Looking through single layers for the electron affinity we are after

Here is the question. Which of these 8 single layers has an electron affinity of 3.8 eV, within 0.1 eV? We calculate the electron affinity one candidate at a time, with WC in Quantum ESPRESSO 7.5. Earlier calculations already give the band gap for each candidate. The table shows them.

| candidate | band gap (eV) |
|---|---|
| AlN | 2.97 |
| Bi2Te3 | 0.95 |
| InBr3 | 2.99 |
| Mo3Te2Se4 | 1.39 |
| ZnCl2 | 4.60 |
| Bi2S3 | 1.00 |
| MgCl2 | 6.02 |
| GaTe | 1.52 |

Earlier results give us a hint for single layers. Those with a larger band gap mostly have a smaller electron affinity. We let this guide the choice. Take Bi2Te3 first. It gives 4.5 eV. That is too high. So we want a crystal whose band gap is larger. We take GaTe, with a band gap of 1.52 eV. It gives 3.8 eV. This is close enough to 3.8 eV. So this crystal is the one we wanted.